The task: find the strain along [100] under uniaxial stress at which Ga2In6Te7S (Amm2) has a transverse strain of -0.219 %, to within 0.060 %. Each run is an r2SCAN calculation in VASP. Only the settings -2, -1, +1 and +2 % are available for runs.

The first run, at -2 %, gives 0.590 %.

The value is too high. Since a crystal that is stretched in one direction usually shrinks across it, the next setting to try is -1 %, which gives 0.277 %.

A straight line through the last two runs reaches the target at about +0.6 %. The nearest available setting is +1 %, which gives -0.261 %.

That is close enough to the target of -0.219 %, and we are done after three runs.